The aim is to find the biaxial strain in the (0001) plane at which ZrMoN2 (P-6m2) has a mean nearest-neighbour distance of 2.1860 Å, to within 0.0010 Å. The runs use PBEsol in VASP 6.6.1. We can only run the calculations at -1.5, -0.75, 0, +0.75 and +1.5 %.

We start at +1.5 % and get 2.2068 Å. The current value is too high. From physics, stretching a crystal usually moves its atoms apart. That points us to +0.75 %, and the run gives 2.1995 Å. Following a straight line through the two latest results, the target should lie near -0.64 %. The run at -0.75 %, the nearest setting, gives 2.1855 Å. That result is close enough to the target of 2.1860 Å, and we stop after three runs.

Below is the full list of runs, kept in the order in which they were done.

| strain (%) | mean nearest-neighbour distance (Å) |
|---|---|
| 1.5 | 2.2068 |
| 0.75 | 2.1995 |
| -0.75 | 2.1855 |